**Locating the biaxial strain in the (001) plane at which Al3In5AsP7 (Cm) attains a given in-plane stress**

The biaxial strain in the (001) plane at which the in-plane stress of Al3In5AsP7 (Cm) attains 1.320 GPa, within 0.300 GPa, was located by means of PET-OMAD-S calculations in UPET. Runs are available at -3, -1.5, +1.5 and +3 % and at no other settings.

The first run was performed at +3 % and gave 2.571 GPa. The value obtained so far was too high. Since more stretching needs more tensile stress, the next run used +1.5 %, which gave 1.357 GPa. With this value inside the tolerance, the search was concluded.